Calculations with rSCAN in VASP were made for one candidate after another, to find among 11 crystals that contain zinc one with a band gap of 5.036 eV within 0.060 eV. Before these calculations, all structures had been relaxed using r2SCAN. The table below gave the known mean atomic mass of each candidate.

| candidate | mean atomic mass (u) |
|---|---|
| ZnSn2Pb3S6 (P4mm) | 93.1 |
| Zn3Hg3Te5O (P3m1) | 121.0 |
| CdZnS2 (Pmn2_1) | 60.5 |
| Zn2CdHgSe4 (R3m) | 95.0 |
| ZnSn2O3 (Cmm2) | 58.5 |
| Mg2Zn3CdO6 (Cm) | 37.8 |
| ZnCdTe2 (Pmn2_1) | 108.2 |
| Zn2Cd2TeSe2S (P2) | 84.1 |
| ZnCdPb10Te12 (C2/m) | 157.5 |
| CaZnF4 (P4/mmm) | 30.2 |
| MgZn4O5 (Cm) | 36.6 |

Since earlier results for crystals that contain zinc had mostly paired a higher mean atomic mass with a smaller band gap, this relation was used to pick the next candidate.

1. First, ZnSn2O3 was calculated, giving 0.970 eV.
2. The result fell short of the target, and CaZnF4, whose mean atomic mass was 30.2 u, was chosen for its lower mean atomic mass. It gave 5.019 eV.

The result matched the target of 5.036 eV within the tolerance, so this crystal was the one sought.